To find the biaxial strain in the (001) plane at which Hf2SiSnO8 (I-4m2) has a band gap of 4.22 eV (within 0.01 eV), I ran a series of r2SCAN calculations in GPAW. No settings other than -1, 0, +1 and +2 % can be used for the runs.

At 0 %, the calculation gives 4.32 eV.
Because the result is too high and the trend is not yet known, I ran a second calculation at +1 %. The result was 4.27 eV.
Linearly, the target would be reached at about +2.0 %. The nearest setting available is +2 %, and it yields 4.22 eV.
This meets the target within the tolerance. The search is complete after three runs.